The question is which biaxial strain in the (110) plane brings the volume per atom of CoSi2 (fluorite) to 12.596 Å³, with a tolerance of 0.020 Å³. It is answered with r2SCAN+rVV10 calculations in the unnamed plane-wave code. Results can be obtained for 0, +1, +2 and +3 %, and for no setting in between or beyond.

The search begins at 0 %, which gives 12.455 Å³. The next run uses +1 % and gives 12.594 Å³. It was chosen because the value so far is too low and stretching a crystal usually gives it more volume. With this result the target of 12.596 Å³ is met within the tolerance, after two runs in total.